For Al5GaP6 (Cm), the question is what strain along [010] under uniaxial stress gives a volume per atom of 20.689 Å³, within 0.010 Å³. Runs at different settings were calculated in SevenNet 0.13.0 with SevenNet-0. Calculations can only be carried out at the following settings: -2.4, -1.6, -0.8 and 0 %.

The first run, at -1.6 %, gives 20.732 Å³. At this stage the value is too high. Since stretching a crystal usually gives it more volume, the search moved to -2.4 %, and the calculation there gave 20.665 Å³. Between -2.4 % and -1.6 % there are no further settings to try, and the target of 20.689 Å³ lies between their results without either being within the tolerance. The closest result is 20.665 Å³, obtained with -2.4 %. A straight line between the two points crosses the target at about -2.11 %.